Finding the pressure at which Si6GeSn (P-42m) reaches a target change in volume per atom

The aim here is to find the pressure at which the change in volume per atom of Si6GeSn (P-42m) equals -1.140 % to within 0.080 %. The calculations use GFN1-xTB as implemented in tblite. Calculations are available only at 0.5, 1, 1.5 and 2 GPa.

At 1.5 GPa, the starting point, the value is -1.730 %. A value below the target after one run leaves the direction open, so the next run is placed at 0.5 GPa. The result is -0.615 %. From a linear estimate through the last two points, the target lies at about 0.97 GPa. The next run therefore uses 1 GPa and gives -1.182 %. This lies within the tolerance, and the search ends after three runs.

The table below lists all runs described above in the order in which they were carried out.

| pressure (GPa) | change in volume (%) |
|---|---|
| 1.5 | -1.730 |
| 0.5 | -0.615 |
| 1 | -1.182 |